To find the pressure at which SiO2 (rutile) has a band gap of 8.287 eV within 0.020 eV, runs at several settings are calculated with B3LYP in VASP. The geometries come from an earlier relaxation with PBEsol. Calculations are available only at 0, 2, 4 and 8 GPa.

The calculation at 0 GPa, the first in the series, gives 7.838 eV. The search began at the end of the range of settings, where the result came out too low. This leaves settings on one side only. With 2 GPa the calculation gives 7.951 eV.

Drawing a straight line through the last two results puts the target near 7.9 GPa. The run is made at 8 GPa, the nearest available setting, and gives 8.281 eV. This meets the target of 8.287 eV within the tolerance, which ends the search.